The aim is to find the biaxial strain in the (001) plane at which NbNO (P2_1/c) has a density of 6.341 g/cm³ (within 0.020 g/cm³), using PBEsol calculations carried out with VASP 6.6.1. At -1.5, 0, +1.5 and +3 %, and at no other setting, runs could be performed.

At 0 %, the initial value is 6.456 g/cm³.

It is known that stretching a crystal usually lowers its density. With the current value too high, +1.5 % is chosen next and yields 6.338 g/cm³. The result meets the target of 6.341 g/cm³ within the tolerance, which ends the search.